## Crystals of space group Imm2: looking for a chosen mean nearest-neighbour distance

I look for a mean nearest-neighbour distance of 2.296 Å, within 0.030 Å, among 10 crystals of space group Imm2. The calculations are done with PBEsol in GPAW 26.7.0, one crystal at a time.

Each candidate comes with a known mean atomic mass, given in this table.

| candidate | mean atomic mass (u) |
|---|---|
| GeSn4C | 93.25 |
| CsRbAl2BrCl5 | 52.95 |
| ZrHfCr2W2 | 123.56 |
| SrCaRu2O6 | 42.58 |
| InAgSn | 113.80 |
| Al2MoB2 | 34.31 |
| LaYRh2As2 | 97.25 |
| Al5SbAs4 | 55.64 |
| GePb3C2 | 119.71 |
| In5Sb2As3 | 104.24 |

Earlier results for crystals of space group Imm2 show that those with a higher mean atomic mass mostly have a larger mean nearest-neighbour distance. I use this to guide my choice. The first candidate is CsRbAl2BrCl5. It gives 2.665 Å. Since the value lies above the target, I choose a crystal with a lower mean atomic mass. This is Al2MoB2 (34.31 u), which gives 2.024 Å. A linear estimate from the last two runs gives a mean atomic mass of about 42.22 u. The closest candidate still available is SrCaRu2O6, at 42.58 u, and it comes out at 2.050 Å. So the search finds nothing. My results, read together with the rule behind the search, put the wanted mean atomic mass between 42.58 u and 52.95 u, yet I have no untried candidate in that range. For reference, the closest value was the one for SrCaRu2O6, 2.050 Å.